The aim is a Fermi velocity of 3.357 ×10⁵ m/s for MnFeNi2 (Pmmm), within 0.020 ×10⁵ m/s. The biaxial strain in the (100) plane required is searched for with PBE in SIESTA. No settings other than -2, -1, 0, +1 and +2 % were considered in the runs.

The first calculation, at 0 %, results in 3.259 ×10⁵ m/s. With the value too low and only one run available, the direction is unknown. A second run is therefore made at +1 %, giving 3.348 ×10⁵ m/s. With this, the tolerance is satisfied. In total, two runs were made.